**Finding the pressure that gives HfSnO4 (Cmmm) the wanted density**

Here the target is a density of 8.012 g/cm³ for HfSnO4 (Cmmm), within 0.020 g/cm³, and the quantity we vary is the pressure. Calculations are done with PBE in CP2K 2026.2. Keep in mind that calculations are available only at 0, 2.5, 5 and 7.5 GPa, so the answer has to be one of these settings.

Starting at 0 GPa, we find 7.892 g/cm³.

So far the result is too low. Recall that pressure raises the density. Following that, we try 2.5 GPa next and obtain 7.999 g/cm³. The target is met within the tolerance, and the search is complete.